Goal: find among 10 crystals of space group Amm2 a crystal whose Young's modulus is 451.78 GPa, within 7.00 GPa. Each candidate was calculated separately with PET-OMAD-S in UPET.

Each candidate's mean nearest-neighbour distance had been calculated earlier. These values are given below.

```
candidate    mean nearest-neighbour distance (Å)
TaNb2V3N6                                   2.09
CsK5S6                                      2.65
Pd5PtGe3                                    2.51
HfTiSi4                                     2.52
Al2In2SbAs3                                 2.54
TiAl4W                                      2.68
Y2GaSn2As                                   2.93
Ti2Ru3MoSi3                                 2.47
La2ZnSi                                     2.86
Si7Ge                                       2.36
```

Earlier results had shown that, for crystals of space group Amm2, the mean nearest-neighbour distance and Young's modulus mostly move in opposite directions, a larger mean nearest-neighbour distance going with a lower Young's modulus. This informed the choice. First calculated was La2ZnSi, with a Young's modulus of 85.94 GPa. This was too low, so a crystal with a smaller mean nearest-neighbour distance came next: TaNb2V3N6, whose mean nearest-neighbour distance is 2.09 Å. It gave 455.81 GPa. So this was the crystal in question, found after two runs.